It is to be determined at which share of Hf replaced by Zr a lattice parameter c of 5.5573 Å ± 0.0007 Å is obtained for Hf4CN3 (C2/m). PET-OMAD-S calculations are run in UPET for this. No settings other than 0, 6.25, 12.5 and 25 % are accessible for the runs.

A first run at 6.25 % gives 5.5459 Å. This lies below the target. To see which way to go, a second run is made at 0 %, which gives 5.5426 Å. A straight line through the last two runs reaches the target at about 27.8 %. The nearest available setting, 25 %, gives 5.5576 Å. The target of 5.5573 Å is reached within the tolerance. No further settings were tried.